Using UPET at the PET-MAD-S 1.6 level, I search 12 crystals that contain aluminium for a shear modulus of 98 GPa, with a tolerance of 3 GPa, calculating one candidate at a time. For each candidate, earlier calculations provide the formation energy, which I list below.

| candidate | structure | formation energy (eV/atom) |
|---|---|---|
| AlGa2Sb2P | P3m1 | -0.259 |
| TiAl5 | P-3m1 | -0.061 |
| LaAl2GaSb4 | Cm | -0.359 |
| Al5InAs6 | Pm | -0.567 |
| AlIn2Sb2N | I-4m2 | 0.040 |
| Al2Ga2BiSb3 | Pmm2 | -0.183 |
| TiAl2Pt | P3m1 | -0.438 |
| Al11Ga | Amm2 | 0.037 |
| AlAs | zinc blende | -0.615 |
| YAlN2 | P4/mmm | -1.242 |
| AlGaIn6P8 | P1 | -0.413 |
| Al4P3N | P-43m | -0.767 |

Earlier results for crystals that contain aluminium show that those with a higher formation energy mostly have a lower shear modulus. I use this trend to guide the choice of the next candidate. TiAl2Pt is calculated first and gives 55 GPa. Since the value is too low, the next candidate should have a lower formation energy. I take Al4P3N (-0.767 eV/atom), which yields 62 GPa. With the result below the target, I move to YAlN2, whose formation energy of -1.242 eV/atom is lower. The calculation gives 139 GPa. For a target of 98 GPa, the results so far narrow the expected formation energy to the interval from -1.242 eV/atom to -0.767 eV/atom. None of the untried candidates lies within this interval, and the search therefore ends without a hit. The best result, obtained for Al4P3N, was 62 GPa.